Finding the thickness of a film with (101) faces that gives FeGe2 (I4/mcm) a target mean nearest-neighbour distance

At what thickness of a film with (101) faces does FeGe2 (I4/mcm) reach a mean nearest-neighbour distance of 2.417 Å, to within 0.002 Å? To find out, we run PBEsol calculations in VASP at several settings. The settings available for a run are 3.7, 5.6, 7.5 and 9.4 Å, and nothing in between.

To begin, we calculate at 3.7 Å. The result is 2.391 Å.

With the first run at the end of the range already too low, every remaining candidate lies on one side. The workflow picks 7.5 Å and obtains 2.416 Å.

This is within the tolerance of the target, so the search stops here.